# Picking a crystal from films that contain gallium by its ionisation energy

Calculations with PBE+D3(BJ) in CP2K, one candidate at a time, are used to find which of 16 films that contain gallium has an ionisation energy of 5.47 eV, allowing 0.06 eV. The structures themselves were not optimized in this step but had already been relaxed with PBEsol.

The table below gathers the band gap of each candidate, taken from earlier calculations.

```
candidate           crystal structure    film  band gap (eV)
AlGa2P3(100)                    I-4m2   5.8 Å          0.417
Ga3AsP2(010)                       Cm  11.7 Å          1.052
Ga2InAs2P(11-20)                 P3m1   6.1 Å          0.394
AlGaB2N4(010)                      Cm   4.2 Å          1.530
Al2GaSb2As(100)                  Imm2   8.5 Å          0.847
LiGaS2(100)                    Pna2_1  16.4 Å          2.434
AlGa3In2N6(10-10)                P31m   4.9 Å          0.755
Ga2O3(0001)                      R-3c   6.7 Å          3.139
GaCuO2(11-20)                P6_3/mmc   5.9 Å          0.676
ZnGaTlO4(11-20)                   R3m   6.8 Å          0.643
Al2Ga2SbAs3(11-20)                R3m  10.2 Å          0.522
AlGaInAs3(11-20)                 P3m1   4.1 Å          1.700
GaAlN2(010)                    Pmc2_1   5.4 Å          2.358
GaCu2BS4(100)                     I-4   7.6 Å          1.203
GaInO3(0001)                      R-3  14.1 Å          1.778
GaIn2As3(11-20)                  P3m1   6.3 Å          0.374
```

The choice is guided by a trend seen in earlier results for films that contain gallium: those with a larger band gap mostly have a higher ionisation energy as well.

1. First in line is Ga2O3(0001), with a calculated ionisation energy of 7.28 eV.
2. Since the value is above the target, the search moves to a crystal with a smaller band gap, namely Al2GaSb2As(100) (0.847 eV), which gives 4.94 eV.
3. A linear estimate places the target at a band gap of around 1.366 eV, so the next candidate is GaCu2BS4(100), whose band gap is 1.203 eV. It gives 5.34 eV.
4. Drawing a straight line through the two latest results suggests a band gap of roughly 1.319 eV. The nearest remaining candidate is AlGaB2N4(010), at 1.530 eV, which yields 5.46 eV.

The result sits close enough to the target to settle the matter, and the search ends with this crystal after four runs.